# Determination of the pressure at which WSi2 (I4/mmm) attains a given density

The question to be answered is at which pressure the density of WSi2 (I4/mmm) reaches 9.51 g/cm³, within 0.04 g/cm³. It is answered by calculations with optB88-vdW in SIESTA. Only a limited set of settings is available for the calculations, namely 0, 5, 10, 15 and 20 GPa.

The first run, at 20 GPa, gives 10.33 g/cm³. It is known that pressure raises the density. With the current value too high, the setting is therefore moved to 15 GPa, and 10.15 g/cm³ is obtained. The linear estimate from the last two runs is about −2.8 GPa. Since 0 GPa is the nearest available setting, it is chosen, and it gives 9.51 g/cm³. Since this lies within the tolerance, no further run is needed.